The target is a phonon-limited electron mobility at 300 K of 504.0 cm²/(V s), with a tolerance of 20.0 cm²/(V s). There are 11 crystals that contain sulfur to choose from. We calculate them one at a time, with PBEsol in Quantum ESPRESSO. Mobilities combine HSE06 bands (VASP) with GGA electron–phonon couplings (Quantum ESPRESSO). Before we start, let us look at what is known. Earlier calculations provide the effective electron mass of each candidate. The table lists them.

| candidate | structure | electron mass (mₑ) |
|---|---|---|
| ZnS | wurtzite | 0.173 |
| SiS2 | I-42d | 0.495 |
| RbYS2 | R-3m | 0.530 |
| NaBiS2 | R-3m | 0.234 |
| BeS | zinc blende | 0.358 |
| CdZnS2 | P-4m2 | 0.140 |
| Zn2SeS | P3m1 | 0.132 |
| CdZnS2 | R3m | 0.138 |
| MgZnSeS | Pmm2 | 0.176 |
| LiScS2 | R-3m | 0.519 |
| MgS | wurtzite | 0.256 |

The effective electron mass is a good guide here. For crystals that contain sulfur, earlier results show that a larger effective electron mass mostly means a lower phonon-limited electron mobility at 300 K. We choose candidates with this in mind.

We start with RbYS2. The calculation gives 35.0 cm²/(V s). The target is higher than this. We move to a crystal with a smaller effective electron mass. That is CdZnS2 (P-4m2), at 0.140 mₑ. The result is 403.8 cm²/(V s). This falls short of the target. Next we look for a smaller effective electron mass. We take Zn2SeS, whose effective electron mass is 0.132 mₑ. It yields 492.9 cm²/(V s). This crystal is the one we wanted. The search ends after three runs.